This section traces a search for the biaxial strain in the (001) plane at which the in-plane stress of Li2S (antifluorite) equals -0.99 GPa, within 0.20 GPa, based on AM05 calculations performed in VASP 6.6.1. No settings other than -2, -1, +1 and +2 % were considered in the runs.

The search opens with a run at -2 %, which gives -1.98 GPa. The current value is too low, and the physics offers a clear guide here: more stretching needs more tensile stress. Following this, the search turns to +1 %, where the value is 0.91 GPa.

The last two runs, joined by a straight line, point to roughly -1.0 %. At -1 %, the closest setting available, the value is -0.96 GPa. With the result now inside the tolerance, the search ends. It required three runs in all.